The task is to find the biaxial strain in the (0001) plane that brings the band gap of ScTlS2 (P6_3/mmc) to 1.337 eV, within 0.007 eV. Each run is a calculation with HSE06 in the unnamed plane-wave code. Each structure had first been relaxed with a different method, PBEsol. Runs are possible at -1, 0, +1 and +2 %, and at no other setting.

The first run, at +1 %, gives 1.385 eV. The value is too high, but one run gives no direction. A further run at +2 % is needed. It yields 1.433 eV. The last two runs define a straight line. It meets the target at roughly 0.0 %. The closest setting available is 0 %, with a result of 1.338 eV. This lies within the tolerance of the target, so the search ends.